# Tuning the band gap of K2NaCl3 (I4/mmm) through the biaxial strain in the (001) plane

Which biaxial strain in the (001) plane brings the band gap of K2NaCl3 (I4/mmm) to 4.977 eV, within 0.007 eV? PBE calculations in GPAW give the answer. Calculations can be done at -3, -2, -1 and 0 % and at no other settings.

The search starts at 0 %, which gives 4.878 eV. The opening run took the outermost setting and fell short of the target. This leaves a single direction open. Moving to -1 % gives 4.929 eV. Drawing a straight line through the last two results puts the target near -1.9 %. The closest available setting is -2 %, which gives 4.979 eV. With this result inside the tolerance, the search is complete.